For AlInO3 (R3c), which biaxial strain in the (0001) plane gives a mean nearest-neighbour distance of 1.974 Å, within 0.002 Å? We answer this with calculations in VASP, using PBE. Only the settings -2, -1, 0, +1 and +2 % are available for calculation.

The search starts at 0 %. The result there is 1.951 Å. The value so far is too low. Since stretching a crystal usually moves its atoms apart, the next setting to try is +2 %, which gives 1.973 Å. This is within the tolerance of the target, and the search is complete.